Using UPET 0.3.1 with PET-MAD-S 1.6+D3(BJ), a series of runs is made to locate the strain along [11-20] under uniaxial stress at which the transverse strain of Mo2TeSeS2 (P3m1) matches -0.302 % to within 0.030 %. Only the settings -2, -1, +1 and +2 % are available for these runs.

Starting at -2 % yields 0.344 %. The value so far is too high. Since a crystal that is stretched in one direction usually shrinks across it, the next setting lies on the side this indicates, and +1 % gives -0.166 %. On a linear estimate from the two most recent runs, the target lies near +1.8 %. A run at +2 %, the nearest available setting, gives -0.317 %. The target is reached to within tolerance, and the search ends.